Search over biaxial strain in the (001) plane for a target strain normal to the plane in ZrTi5N6 (C2/m)

To find the biaxial strain in the (001) plane at which the strain normal to the plane of ZrTi5N6 (C2/m) comes to 1.4 % within 0.1 %, we ran PBE calculations in VASP. Only the settings -2, -1, +1 and +2 % were available for the runs.

A first run was made at −1 % and gave 0.7 %.

Because a crystal that is stretched in a plane usually gets thinner across it and the last result was too low, the next setting followed directly: −2 %. Its run gave 1.5 %.

This was close enough to 1.4 %, which ended the search after two runs.